Calculations with PET-MAD-S 1.6 in UPET 0.3.1 are used to determine the biaxial strain in the (001) plane at which GaAl3N4 (Cm) has a strain normal to the plane of -0.39 %, to within 0.07 %. No settings other than -1, -0.5, +0.5 and +1 % were considered in the runs.

A first calculation at -0.5 % gives a value of 0.31 %.

The current value is too high, and the physics offers a clear guide here: a crystal that is stretched in a plane usually gets thinner across it. Following this, the search turns to +1 %, where the value is -0.68 %.

Fitting a straight line to the last two results gives an estimate of about +0.56 %. The nearest available choice is +0.5 %, where the calculation returns -0.35 %.

This meets the target of -0.39 % within the tolerance, which concludes the search after three runs.